Finding the pressure that gives WMoSe2S2 (P3m1) a chosen mean nearest-neighbour distance

The task is to find the pressure at which the mean nearest-neighbour distance of WMoSe2S2 (P3m1) reaches 2.4743 Å, within 0.0004 Å. We answer this with GFN1-xTB calculations in tblite 0.8.0. Only the settings 0, 0.5, 1, 1.5 and 2 GPa can be used for runs.

At 0 GPa, the first calculation gives 2.4798 Å. The next run uses 1 GPa. It was chosen because the value so far is too high and because pressure usually brings the atoms closer together. The result is 2.4753 Å. That step helped but did not reach the target. A run further on, at 1.5 GPa, gives 2.4732 Å. Since 1 GPa and 1.5 GPa are neighbours and their results enclose 2.4743 Å without either being within the tolerance, no available setting satisfies the criterion. The closest result, 2.4753 Å, comes from 1 GPa. A straight line drawn between the two results meets the target at about 1.24 GPa.